The search covers 10 crystals that contain magnesium and stops at one whose effective hole mass is 0.31 mₑ, within 0.02 mₑ. Calculations use r2SCAN in GPAW, one candidate per run.

The table below collects the band gap of all candidates, as obtained in earlier calculations.

| candidate | structure | band gap (eV) |
|---|---|---|
| MgZrN2 | P3m1 | 2.64 |
| MgZn6CdO8 | Cm | 1.28 |
| Mg3ZnCd4Te5Se3 | Pm | 1.43 |
| MgCdTe2 | P3m1 | 1.85 |
| MgSiAs2 | I-42d | 1.53 |
| MgCdHgTe3 | P3m1 | 0.79 |
| Mg2Cd2HgTe2Se3 | P1 | 1.40 |
| Mg2CdHgSeS3 | Amm2 | 1.62 |
| Mg2AlAgSe4 | I-42m | 2.36 |
| Mg3CdSe2S2 | Pm | 2.60 |

Earlier results for crystals that contain magnesium show that those with a larger band gap mostly have a larger effective hole mass. The search uses this to choose the next candidate.

The search starts with Mg2AlAgSe4, which gives 1.62 mₑ. Since the value is above the target, a crystal with a smaller band gap is chosen next. This is MgCdHgTe3, at 0.79 eV, and it gives 0.22 mₑ. Since the value is below the target, a crystal with a larger band gap is chosen next. This is Mg2Cd2HgTe2Se3, at 1.40 eV, and it gives 0.32 mₑ. The value meets the target 0.31 mₑ within the tolerance, so this crystal is the result of the search.